Search for a target mean nearest-neighbour distance among crystals of space group Cc

Which of 10 crystals of space group Cc has a mean nearest-neighbour distance of 2.749 Å, within 0.020 Å? To answer this, the mean nearest-neighbour distance is computed for each candidate in turn, with PBE in GPAW.

The table below lists each candidate together with its mean atomic mass, which is already known.

```
candidate  mean atomic mass (u)
Li2GeSe2S                    46
GeSe4C                       67
Zn3BeTe4                     89
Al2S3                        30
ZnCdHgTe3                   127
Al2GaP3                      36
TiSiN2O                      24
GaCuSeS                      61
SiGeSnS6                     46
SiGe3                        61
```

In selecting candidates, use was made of the observation that crystals of space group Cc with a higher mean atomic mass mostly have a larger mean nearest-neighbour distance, according to earlier results. The first candidate is GeSe4C, with a calculated mean nearest-neighbour distance of 2.123 Å. This result is too low, so a crystal with a higher mean atomic mass is taken next: ZnCdHgTe3, with 127 u. It gives 2.737 Å. This crystal is therefore the one sought.